The question is which of 14 phosphorus interstitials has a defect formation energy of 1.173 eV, within 0.100 eV. To answer it, the defect formation energy is calculated with PBEsol in VASP, one candidate after the other.

The maximum shift of a host atom of each candidate is known from earlier calculations and is listed below.

```
candidate,crystal structure,defect,max. shift of a host atom (Å)
NiP3,Im-3,"P interstitial, cell of 33 atoms",0.119
NbP,WC type,"P interstitial, cell of 37 atoms",0.279
TaNb3P4,Cm,"P interstitial, cell of 25 atoms",0.308
GaBAsP,R3m,"P interstitial, cell of 29 atoms",0.832
Ta2O5,Cmmm,"P interstitial, cell of 29 atoms",0.882
Al2AsP,R3m,"P interstitial, −1% biaxial strain in the (0001) plane, cell of 29 atoms",1.102
Al2Ga2Sb3P,Amm2,"P interstitial, cell of 33 atoms",1.517
AlIn6As6P,Cm,"P interstitial, cell of 29 atoms",0.873
Al3P2N,C222,"P interstitial, cell of 25 atoms",2.205
WP,WC type,"P interstitial, cell of 37 atoms",0.344
K4Na4AsPCl2,Pm,"P interstitial, cell of 25 atoms",0.946
GaIn3As2P2,Pm,"P interstitial, cell of 33 atoms",1.143
Cd2PI,P3m1,"P interstitial, cell of 37 atoms",1.958
MoP,NiAs type,"P interstitial, +1% biaxial strain in the (0001) plane, cell of 37 atoms",0.925
```

The choice here is guided by earlier results for phosphorus interstitials: a larger maximum shift of a host atom mostly comes with a lower defect formation energy.

For the P interstitial in Al2AsP, the first candidate, the calculated defect formation energy is 2.958 eV. Since the value is too high, we turn to the P interstitial in Cd2PI, with a larger maximum shift of a host atom of 1.958 Å. The result is 1.267 eV. With this result, the search has found its crystal after two runs.